**Searching crystals of space group C2 for a chosen mean nearest-neighbour distance**

The task is to find which of 10 crystals of space group C2 has a mean nearest-neighbour distance of 2.219 Å, within 0.030 Å. We shall calculate the mean nearest-neighbour distance with PBEsol in VASP, taking one candidate after another. The following table gives the mean atomic mass of each candidate. These values are already known.

| candidate | mean atomic mass (u) |
|---|---|
| Cu4AuSn | 95 |
| K2BiSbO4 | 59 |
| BPO4 | 18 |
| Ga3In5S8 | 65 |
| CdGe2SnO7 | 44 |
| LiCu4BiO4 | 53 |
| Y4TaNb2SbO16 | 46 |
| ZrWSi2Ge2 | 79 |
| YScSi2O7 | 27 |
| Hg2GeSnAs2P2 | 101 |

We can use earlier results for crystals of space group C2 here: those with a higher mean atomic mass mostly have a larger mean nearest-neighbour distance, so this guides the choice.

We begin with BPO4, which gives a mean nearest-neighbour distance of 1.441 Å. That is too low, so we pick a crystal with a higher mean atomic mass: Ga3In5S8, whose mean atomic mass is 65 u. It gives 2.519 Å. The last two results define a straight line that reaches the target at a mean atomic mass of about 52 u. LiCu4BiO4, with 53 u, is the closest of the remaining crystals, and it gives 1.884 Å. A linear estimate from the last two results suggests a mean atomic mass of about 59 u. Among those left, K2BiSbO4 is nearest at 59 u. Its result is 2.201 Å. This is close enough, so this crystal is our answer after four runs.